We look for a crystal with a minimum optical phonon frequency of 21.29 cm⁻¹, within 4.00 cm⁻¹, among 15 crystals of space group Cm. Each candidate is calculated separately with PBE+D3(BJ), using the unnamed plane-wave code.

The table below gives the bulk modulus of each candidate, taken from earlier calculations.

| candidate | bulk modulus (GPa) |
|---|---|
| Bi2I5Br | 10.7 |
| WMoTe4 | 47.8 |
| WMoO4 | 104.7 |
| SiGe5AsP5 | 42.7 |
| Ga2In2TeSe3 | 28.1 |
| GaIn3Se4 | 27.7 |
| Ga2SbBr | 16.1 |
| GaInTeSe | 24.4 |
| TaSn2SeS5 | 35.1 |
| TaWS4 | 61.7 |
| WMo3S8 | 62.3 |
| SiGeP2 | 39.5 |
| In3TeSeS | 23.0 |
| MgSn3O4 | 36.0 |
| In2SbBr | 15.7 |

Earlier results for crystals of space group Cm show that those with a higher bulk modulus mostly have a higher minimum optical phonon frequency. This trend guides the choice of the next candidate.

The first calculation, for Ga2SbBr, yields a minimum optical phonon frequency of 25.95 cm⁻¹.

As the result exceeds the target, we turn to a crystal with a lower bulk modulus, namely In2SbBr (15.7 GPa), which yields 22.32 cm⁻¹.

The result falls within the tolerance, so this crystal is the one sought, found after two runs.